Our task is to find, among 11 films with (11-20) faces, a crystal whose ionisation energy equals 4.56 eV within 0.08 eV. Calculations with PBEsol in Quantum ESPRESSO 7.5 are carried out for one candidate at a time.

Earlier calculations provide the band gap for every candidate. These values are collected below.

| candidate | crystal structure | film | band gap (eV) |
|---|---|---|---|
| AlTlAsP(11-20) | P3m1 | 6.2 Å | 0.760 |
| Li2TaNbO6(11-20) | R-3 | 10.3 Å | 3.150 |
| Sc2SeSO(11-20) | P6_3mc | 5.3 Å | 1.516 |
| BiP(11-20) | R3m | 6.1 Å | 0.263 |
| LaOF(11-20) | R-3m | 8.0 Å | 3.695 |
| Al3InN4(11-20) | P3m1 | 4.8 Å | 1.131 |
| SnPbTeSe(11-20) | R3m | 8.8 Å | 0.717 |
| AlGaHgO4(11-20) | R3m | 6.3 Å | 1.681 |
| Si2Ge3Sn(11-20) | P3m1 | 6.1 Å, H-capped | 1.392 |
| Mg2Zn2SeS3(11-20) | P3m1 | 5.9 Å | 2.709 |
| GeSe(11-20) | R3m | 3.9 Å | 0.967 |

Among films with (11-20) faces, a larger band gap has mostly gone together with a higher ionisation energy in earlier results. We use this tendency to choose among the candidates.

The search starts at LaOF(11-20), whose calculated ionisation energy is 4.81 eV.

Too high a value calls for a smaller band gap. The next candidate is Li2TaNbO6(11-20), at 3.150 eV, and it yields 7.03 eV.

The result for Li2TaNbO6(11-20) does not follow the expected tendency, moving away from the target. We conclude that the band gap is not all that counts and carry on. As the result is too high, we proceed to BiP(11-20), whose band gap of 0.263 eV is smaller. The calculation gives 4.61 eV.

This meets the requirement, and the search is complete after three runs.